I want to find which of the 13 crystals that contain lithium reaches a maximum zone-centre phonon frequency without LO shift of 174 cm⁻¹, within 20 cm⁻¹. To answer this I calculate one candidate at a time with PBE in the unnamed plane-wave code. For each candidate, the mean nearest-neighbour distance is known from earlier calculations:

```
candidate,structure,mean nearest-neighbour distance (Å)
Li2NbBiO6,R-3,1.987
CsLiAuCl3,Ama2,2.538
LiHgSi12,P6/mmm,2.429
LiAgCl2,Pmn2_1,2.437
LiTiPbH6,F-43m,1.933
Li7Pb2,Cmmm,2.800
Li2Nb2ZnO7,I4/mmm,2.030
CsLiTa2O6,Fm-3m,2.196
LiCuO,I4/mmm,1.895
Li3TlTe3,Pm-3m,3.013
Li4CuAgSb2,R3m,2.769
Li2CdGeSe4,I-42m,2.472
LiZnCu2,P4/mmm,2.614
```

Earlier results for crystals that contain lithium show that those with a larger mean nearest-neighbour distance mostly have a lower maximum zone-centre phonon frequency without LO shift. This relation guides the choice among the candidates.

For LiTiPbH6, the first candidate, I get 1606 cm⁻¹.

That is too high, so the next candidate should have a larger mean nearest-neighbour distance. I chose Li7Pb2, whose mean nearest-neighbour distance is 2.800 Å. It gives 356 cm⁻¹.

Linear estimate from the last two results: a mean nearest-neighbour distance of about 2.926 Å. Nearest remaining candidate: Li3TlTe3, with 3.013 Å. Result: 172 cm⁻¹.

The result meets the target value 174 cm⁻¹, so this is the crystal I was looking for.